AlIn4Sb5 (Imm2): determination of the pressure that yields a specified lattice parameter a

The target is a lattice parameter a of 4.531 Å ± 0.003 Å for AlIn4Sb5 (Imm2). The pressure is varied, and each setting is evaluated with PET-OMAD-S in UPET. Calculations are available only at 0, 0.5, 1, 1.5 and 2 GPa.

Starting at 1.5 GPa gave 4.503 Å. As the result is too low and pressure usually shortens the lattice parameters, the search was moved accordingly. With 1 GPa, 4.516 Å was obtained. From a straight line through the last two points, the target is expected at approximately 0.42 GPa, so the nearest available setting, 0.5 GPa, was used next, giving 4.531 Å. The target of 4.531 Å is thereby met within the tolerance, and the search was stopped.